Among 11 crystals of two elements, a crystal with a density of 10.480 g/cm³, within 0.200 g/cm³, is sought. Candidates are calculated one after another with r2SCAN, using GPAW 26.7.0. The following table lists the candidates with their previously known mean atomic mass.

| candidate | structure | mean atomic mass (u) |
|---|---|---|
| LiSi | Fd-3m | 17.5 |
| CdS | NiAs type | 72.2 |
| In3Bi | Fm-3m | 138.4 |
| Co2Ni | CdI2 type | 58.9 |
| GaPd2 | P-62m | 94.2 |
| ZnP2 | P2_1/c | 42.4 |
| Cr2In | I4/mmm | 72.9 |
| NiCu3 | Cmmm | 62.3 |
| AuSn4 | Ccce | 134.4 |
| Mg3Bi | Cu3Au type | 70.5 |
| Si5Sn3 | Pm | 62.1 |

In earlier results for crystals of two elements, the densities and mean atomic masses mostly rise together: a higher mean atomic mass goes with a higher density. The search draws on this. The first candidate is Co2Ni, with a calculated density of 9.134 g/cm³. This is below the target, so a crystal with a higher mean atomic mass is taken next. The choice is Cr2In, whose mean atomic mass is 72.9 u, and it gives 8.434 g/cm³. Against the expected tendency, Cr2In takes the result further from the target. The mean atomic mass evidently does not determine the outcome alone, and the search goes on. Because the result lies below the target, the choice falls on a crystal with a higher mean atomic mass, namely GaPd2 (94.2 u). The calculated value is 10.607 g/cm³. The result matches the target of 10.480 g/cm³ within the tolerance, so this crystal is the one sought, found after three runs.